This entry seeks the strain along [110] under uniaxial stress at which MgF2 (rutile) has a band gap of 6.87 eV. A deviation of 0.01 eV is accepted. The runs use vdW-DF-C09 in SIESTA 5.4.2. Only the settings -0.8, 0, +0.8 and +1.6 % are available for runs.

At +1.6 % the result is 6.79 eV. The first setting tried was the outermost one available. The value it produced was too low. Only one direction is left open. The next run uses 0 % and returns 6.84 eV. A linear estimate from the last two runs puts the target near −0.96 %. The run is made at −0.8 %, the closest setting. The result is 6.87 eV. The tolerance is met. The search is complete after three runs.